## TiO2 (I4_1/amd): solving for the thickness of a film with (001) faces at a wanted electron affinity

Calculations with PBEsol in VASP were used to find the thickness of a film with (001) faces at which the electron affinity of TiO2 (I4_1/amd) is 4.360 eV, within 0.030 eV. Only 4.8, 9.6, 14.3 and 19.1 Å can be run, and nothing in between.

A first run at 19.1 Å yields 4.868 eV.

Too high at the extreme setting means the remaining settings are all on one side. The next run uses 14.3 Å and returns 4.849 eV.

That step went the right way but not far enough, so next is 9.6 Å: 4.801 eV.

Not far enough yet, so further along at 4.8 Å. Result: 4.365 eV.

This is on target: 4.365 eV at 4.8 Å. Total: four runs.

All runs described above, in the order they were made:

```
thickness (Å)  electron affinity (eV)
19.1                            4.868
14.3                            4.849
9.6                             4.801
4.8                             4.365
```